**Selecting among crystals that contain sulfur by band gap**

This section looks for one among 9 crystals that contain sulfur with a band gap of 3.3 eV, within 0.1 eV. Candidates are calculated one at a time with LDA in the unnamed plane-wave code. The mean atomic mass is already known for all candidates. It is given in the table below.

```
candidate                  mean atomic mass (u)
CdS (rock salt)                           72.23
Ag3SI (R3)                                96.51
BaS (rock salt)                           84.70
In2S3 (I4_1/amd)                          65.16
MgS (I-4m2)                               28.18
TiHgS3 (cubic perovskite)                 68.93
MgS (rock salt)                           28.18
MgS (Imm2)                                28.18
GeS2 (fluorite)                           45.58
```

For crystals that contain sulfur, a higher mean atomic mass mostly goes with a smaller band gap. The search uses this as a guide.

1. The search starts with In2S3. It gives 0.9 eV.
2. This is too low. So the next candidate should have a lower mean atomic mass. It is MgS (I-4m2), with a mean atomic mass of 28.18 u. It gives 3.3 eV.

So this crystal meets the target of 3.3 eV. The search stops.